# Crystal selection by heat capacity at 300 K among crystals that contain copper

Among 12 crystals that contain copper, a crystal with a heat capacity at 300 K of 24.28 J/(K·mol of atoms) (tolerance 0.06 J/(K·mol of atoms)) is sought. Each candidate is calculated separately with PET-OMAD-S in UPET. The candidates and their mean nearest-neighbour distance, as obtained in earlier calculations:

| candidate | mean nearest-neighbour distance (Å) |
|---|---|
| Cu2Pt (cubic Laves) | 2.497 |
| CuW (P4/nmm) | 2.567 |
| Cu3Ir (Cu3Au type) | 2.575 |
| Cu6AuPt (Fm-3m) | 2.607 |
| SrCu2Se2 (I4/mmm) | 2.626 |
| TiCu (Pnma) | 2.541 |
| AlCu (Pmmn) | 2.506 |
| AlCuAg (half-Heusler) | 2.526 |
| TiAlCu (I4mm) | 2.589 |
| Al2CuRh (Heusler) | 2.567 |
| CuBTe2 (I-42d) | 2.349 |
| ScGaCu2 (Heusler) | 2.641 |

Earlier results for crystals that contain copper show that those with a larger mean nearest-neighbour distance mostly have a higher heat capacity at 300 K. This guides the choice of candidates.

1. Candidate 1: SrCu2Se2. Calculated heat capacity at 300 K: 25.86 J/(K·mol of atoms).
2. Above target. Selecting a smaller mean nearest-neighbour distance: Cu2Pt, mean nearest-neighbour distance 2.497 Å, result 24.30 J/(K·mol of atoms).

This crystal is the one sought, and the search ends.